The question is which strain along [0001] under uniaxial stress gives MgAlInO4 (R3m) a minimum direct gap of 2.75 eV, allowing a deviation of 0.01 eV. I answer it with VASP, at the PBEsol level. For this question I am restricted to runs at -2.4, -1.2, 0, +1.2 and +2.4 %.

The run at 0 % comes first and gives 2.78 eV. Too high. To find the direction I need a second point, and at +1.2 % I obtain 2.75 eV. With this value inside the tolerance, the search is complete after two runs.